Searching crystals of space group Pm that contain sulfur for a wanted transverse speed of sound

We search 12 crystals of space group Pm that contain sulfur for one with a transverse speed of sound of 2.173 km/s, allowing 0.030 km/s either way. Each candidate is calculated on its own, with PET-OMAD-S in UPET 0.3.1. From earlier calculations we already know the volume per atom of each candidate. Here they are:

```
candidate     volume per atom (Å³)
Pb6Te2Se3S                   29.55
Sn6Te2Se3S                   27.33
Mg2Zn2Te3S                   27.92
Ge6Te2Se3S                   22.94
Cu3PS4                       17.05
Cd2Pb6Se5S3                  25.77
Ag6AsPS8                     21.18
Li4Cd2GeSnS8                 21.61
Zn3HgTeSe2S                  24.42
TaNbSbPS2                    18.65
Zn5Hg3S8                     21.32
Mg6Te3Se2S                   28.76
```

Earlier results tell us something useful about crystals of space group Pm that contain sulfur: when the volume per atom is larger, the transverse speed of sound is mostly lower. This guides which candidate we pick. Our first candidate, TaNbSbPS2, gives 2.656 km/s. Since the result is too high, the next candidate should have a larger volume per atom. We take Cd2Pb6Se5S3 (25.77 Å³) and get 1.632 km/s. With a straight line through the last two results, the target should be at a volume per atom of about 22.01 Å³. Nearest to that among the rest is Li4Cd2GeSnS8, at 21.61 Å³, which gives 2.161 km/s. This is close enough to 2.173 km/s: Li4Cd2GeSnS8 gives 2.161 km/s. In total, we made three runs.